At which biaxial strain in its plane does the mean nearest-neighbour distance of SnPbO2 (single layer) reach 2.321 Å, within 0.002 Å? This is answered with PBE calculations in CP2K 2026.2. Possible runs are restricted to the settings 0, +1, +2 and +4 %.

We start at 0 % and obtain 2.310 Å.

So far the result is too low. From physics we know that stretching a crystal usually moves its atoms apart. Following that, the next run is at +1 %, which gives 2.321 Å. Since this lies within the tolerance, the setting is accepted and the search ends.